Searching crystals that contain lithium for a chosen electronic permittivity

Which of 10 crystals that contain lithium had an electronic permittivity of 5.042, within 0.100? The electronic permittivity was calculated for one candidate at a time with PBE in VASP.

Previous calculations supplied the starting point, namely the minimum direct gap of each candidate, listed here.

```
candidate              minimum direct gap (eV)
LiScO2 (P-6m2)                           3.061
LiBiO2 (R-3m)                            1.441
Li4H3IO3 (P2_1/m)                        4.360
LiTaO3 (R3c)                             3.729
Li6CdO4 (P4_2/nmc)                       2.757
NaLi3H4 (Pmmm)                           3.494
Li4H3BrO3 (P2_1/m)                       4.564
LiMgAs (half-Heusler)                    1.622
NaLiBrCl (R3m)                           4.489
KLi6BiO6 (R-3m)                          1.523
```

Earlier results for crystals that contain lithium showed that those with a larger minimum direct gap mostly had a lower electronic permittivity, and this guided the choice.

LiMgAs was calculated first. Its electronic permittivity came to 7.935. The value was too high, pointing to a larger minimum direct gap. The next candidate, LiTaO3 with 3.729 eV, gave 5.075. This was the crystal in question, since its value lay within the tolerance of the target.